So, for Si7Sn3 (I-4m2): which strain along [001] under uniaxial stress brings its uniaxial stress to −0.51 GPa, to within 0.09 GPa? We'll work it out with PET-OMAD-S, using UPET. Keep in mind that the choices are -1.5, -0.75, +0.75 and +1.5 %. We can't do a run at any other setting.

At +0.75 %, the result is 0.43 GPa. So far the result is too high. The physics helps here: more stretching needs more tensile stress. Following that, we pick −1.5 %, which comes out at −0.94 GPa. From a straight line through the last two runs, the target should be around −0.79 %. We run at −0.75 %, the nearest available setting, and get −0.51 GPa. This is close enough to −0.51 GPa, within the tolerance, so the search is done after three runs.